**Searching crystals of space group P4/nmm for a target density**

Search over 12 crystals of space group P4/nmm for a density of 16.2 g/cm³, within 0.5 g/cm³. One PBE calculation per candidate, run in the unnamed code.

Candidates with their known mean atomic mass:

```
candidate,mean atomic mass (u)
CrCo2,56.62
Ta5N,153.13
Ca2Al3O3,26.14
As,74.92
CoBiC,93.31
TiH5,8.82
SnSe,98.84
MgCd2Se,82.02
Mg4FeO3,25.13
SiN,21.05
IrC,102.12
SbBr,100.83
```

Among crystals of space group P4/nmm, a higher mean atomic mass has mostly gone with a higher density in earlier results. The search uses this to pick candidates.

Starting with Ca2Al3O3: 2.9 g/cm³. Too low, so a crystal with a higher mean atomic mass is next: Ta5N (mean atomic mass 153.13 u). It gives 16.1 g/cm³. This crystal meets the target within the tolerance. The search stops here.